The question is which of 10 crystals of space group P3m1 has a mean nearest-neighbour distance of 2.5717 Å, within 0.0200 Å. It is answered by calculating the mean nearest-neighbour distance of the candidates one by one, with PET-OMAD-S in UPET.

The table below gives the known mean atomic mass of all candidates.

```
candidate	mean atomic mass (u)
Si2SnPbC2	67.68
GaIn2Sb3	110.77
YInN2	57.94
Be5CdTe3S3	53.04
CdPbTeSe	131.55
GaIn4B3Sb8	95.97
Hf3Ti3C4	72.71
Cd4Te2SeS	101.98
GeSnPbC	102.64
CuAsS2	50.65
```

For crystals of space group P3m1, the mean atomic mass and the mean nearest-neighbour distance have mostly risen together in earlier results: a higher mean atomic mass went with a larger mean nearest-neighbour distance. The next candidate is chosen on this basis.

First, Hf3Ti3C4 is calculated, and a value of 2.1534 Å is found. The value is too low. The next candidate is therefore GaIn2Sb3, whose mean atomic mass of 110.77 u is higher, and 2.7340 Å is found for it. A straight line through the last two results puts the target at a mean atomic mass of about 100.13 u. Of the remaining candidates, Cd4Te2SeS comes nearest, with 101.98 u, and gives 2.6582 Å. A linear estimate from the last two results gives a mean atomic mass of about 91.95 u for the target. Among those left, GaIn4B3Sb8 is nearest with 95.97 u. It gives 2.4693 Å. The search ends without a match. From the results obtained so far and the rule used to guide the search, the wanted crystal is expected to have a mean atomic mass between 95.97 u and 101.98 u, but none of the untried candidates falls in that range. The closest result, 2.6582 Å, was obtained for Cd4Te2SeS.